Matching a required band gap across crystals of space group Pc

We sought to identify which of 15 crystals of space group Pc has a band gap of 1.755 eV, to within 0.100 eV, by calculating the band gap of one candidate at a time with HSE06@PBE in GPAW. Structural relaxation had been performed separately, using PBEsol, before the properties were calculated. Below, the candidates are listed together with their previously known mean atomic mass.

```
candidate   mean atomic mass (u)
Nb2AsPO8                      35
Ga3AlAs4                      67
KH2Br2ClO                     36
TaAsO4                        53
Zn2SiSnN4                     42
Cs2ZnCdO3                     70
TaAlO4                        45
KH2BrCl2O                     30
Al3InO6                       29
BaHg2Si2S7                    68
AlGaAg2O4                     47
MgCdSeS                       62
Mg2GeSnN4                     37
KH2Br3O                       42
Na2BeSiO4                     18
```

In previous work on crystals of space group Pc, crystals with a higher mean atomic mass were found for the most part to have a smaller band gap. This observation informed the order in which candidates were examined.

1. The search started with KH2Br3O, yielding 3.489 eV.
2. To lower the value, a candidate with a higher mean atomic mass was selected. Ga3AlAs4, with 67 u, gave 1.432 eV.
3. Joining the last two results by a straight line gives a mean atomic mass of approximately 63 u for the target. The candidate nearest to this, MgCdSeS (62 u), returned 2.600 eV.

On the basis of the results obtained so far and the rule that guided the search, the sought crystal should have a mean atomic mass between 62 u and 67 u. None of the untried candidates falls within this range. The closest value found was that of Ga3AlAs4, at 1.432 eV.